Here is how I searched 16 crystals that contain sulfur for a volume per atom of 19.908 Å³, within 0.600 Å³. The runs used vdW-DF in SIESTA, one candidate at a time.

Each candidate's mean atomic mass was already available:

| candidate | structure | mean atomic mass (u) |
|---|---|---|
| Nb3S4 | P6_3/m | 58 |
| Li4GeS2O2 | Cmcm | 22 |
| HfS2 | Pca2_1 | 81 |
| HgS | P3_221 | 116 |
| Li4GeS4 | Cmcm | 25 |
| MgCdSeS | P3m1 | 62 |
| ZnCdSeS | P3m1 | 72 |
| Zr3HfS8 | P-4m2 | 59 |
| KPH2SO3 | Cm | 19 |
| MgCdS2 | P3m1 | 50 |
| ZrSiS | P4/nmm | 50 |
| Cd5TeSeS3 | Imm2 | 86 |
| NaBS2 | R3m | 24 |
| ZnHg3Se2S2 | P3m1 | 111 |
| LiBS2 | R3m | 20 |
| Ba3WS6 | Fm-3m | 79 |

I chose by mean atomic mass. In earlier results for crystals that contain sulfur, crystals with a higher mean atomic mass mostly have a larger volume per atom.

Li4GeS2O2 came first, with a result of 15.139 Å³. The value was too low, so the next candidate needed a higher mean atomic mass. MgCdS2 has 50 u. Its result was 25.386 Å³. A straight line through the last two results puts the target at a mean atomic mass of about 35 u. Of those left, Li4GeS4 comes nearest, at 25 u. It gave 20.102 Å³. This one fits, so I stopped here.